We want to find the pressure at which BeCdNCl (P3m1) has a lattice parameter c of 5.9348 Å, give or take 0.0200 Å. To do so, we run calculations with PBEsol in VASP 6.6.1. The calculations can only be carried out at a fixed set of settings, namely 0, 5, 10 and 20 GPa.

Starting at 0 GPa, the calculation returns 6.1624 Å.

The value so far is too high. Since pressure usually shortens the lattice parameters, the next setting to try is 5 GPa, on the side this points to. It gives 5.9255 Å.

The target of 5.9348 Å has now been reached closely enough, and the search finishes after two runs.